## Controlling the volume per atom of GaIn2Sb2As (P3m1) with the pressure: a worked exercise

We want the pressure at which GaIn2Sb2As (P3m1) has a volume per atom of 31.03 Å³. A deviation of up to 0.20 Å³ is acceptable. The calculations use PBE in the unnamed plane-wave code. Runs are possible only at the settings 0, 1.5, 3, 4.5 and 6 GPa.

At 0 GPa, the calculation gives 32.05 Å³. Physics helps here: pressure lowers the volume per atom. The current value is too high. So we move to 3 GPa. Its result is 30.15 Å³. We draw a straight line through the last two results. It meets the target near 1.6 GPa. We run at 1.5 GPa, the closest setting, and get 31.02 Å³. The value matches the target within the tolerance. The search is complete after three runs.